Target: a maximum zone-centre phonon frequency without LO shift of 283 cm⁻¹ for MgI2 (R-3m), within 1 cm⁻¹. The setting to vary is the biaxial strain in the (0001) plane. All runs use PBE+D3(BJ) in VASP 6.6.1. The search is limited to -2.4, -1.6, -0.8 and 0 %. Runs cannot be made at any other setting.

A first calculation at 0 % gives 267 cm⁻¹. The first run used the setting at one end of the range. Its value was too low. Only settings on one side remain. The next run uses -0.8 %. It gives 272 cm⁻¹. The last two runs define a straight line. It meets the target near -2.56 %. The run is made at -2.4 %, the nearest setting, and gives 283 cm⁻¹. This is within the tolerance. The search ends.